At which share of Pd replaced by Pt does the lattice parameter c of PdTe2 (CdI2 type) come to 5.044 Å? The tolerance is 0.002 Å. Runs are done with LDA in Quantum ESPRESSO. The choice is limited to 0, 33.3, 66.7 and 100 %. Runs at other settings are not possible.

The first run is at 33.3 %. It gives 5.058 Å. Above target. With one point the trend is unknown, so 66.7 % is tried next. Result: 5.070 Å. The last step went the wrong way. The next run is at 0 %, on the other side. It gives 5.044 Å. This lies within the tolerance. The search ends.

Each run from the steps above is listed here. The order is the order of the runs.

| share replaced (%) | c (Å) |
|---|---|
| 33.3 | 5.058 |
| 66.7 | 5.070 |
| 0 | 5.044 |